**Which biaxial strain in the (0001) plane gives WMoSeS3 (P3m1) the wanted strain normal to the plane**

This section looks for the biaxial strain in the (0001) plane at which the strain normal to the plane of WMoSeS3 (P3m1) is 0.5 %, within 0.1 %. All runs use PBE+D3(BJ) in VASP 6.6.1. The accessible settings are limited to -1.6, -0.8, +0.8 and +1.6 %, and no intermediate values can be run.

The search starts at +1.6 %, which gives -0.5 %. Because a crystal that is stretched in a plane usually gets thinner across it, a value that is too low indicates which side to search next. The choice is +0.8 %, giving -0.3 %.

The last two runs, joined by a straight line, put the target near -2.40 %. -1.6 % is the closest available setting and gives 0.6 %. This is within the tolerance of the target, and the search ends.